At what share of S replaced by Te does the Debye temperature of Zn4Be2Se3S3 (Cm) reach 316 K, to within 4 K? We answer this with calculations using PET-OMat-S in UPET. The settings at which a run can be made are 0, 33.3, 66.7 and 100 %, and none besides.

The first run, at 100 %, gives 271 K. With the first run made at a limit of the range and its value too low, settings on only one side are left for consideration. 66.7 % is selected next. The result is 284 K.

Not far enough yet, although the direction is right. A run further on, at 33.3 %, returns 316 K. That result is close enough to the target of 316 K, and the search ends after three runs.